We want the biaxial strain in the (001) plane at which the density of ZrHfSiGeO8 (I-4m2) comes to 5.915 g/cm³, give or take 0.010 g/cm³. Calculations with PBE in CP2K 2026.2 should tell us. For this study, runs are limited to 0, +1.2, +2.4 and +3.6 %, with nothing in between.

Our first run is at +2.4 %. It comes out at 5.814 g/cm³. So far the result is too low. We know that stretching a crystal usually lowers its density, so that points to +1.2 % as the next setting. It gives 5.913 g/cm³. The search ends here, since this is within the tolerance. Total: two runs.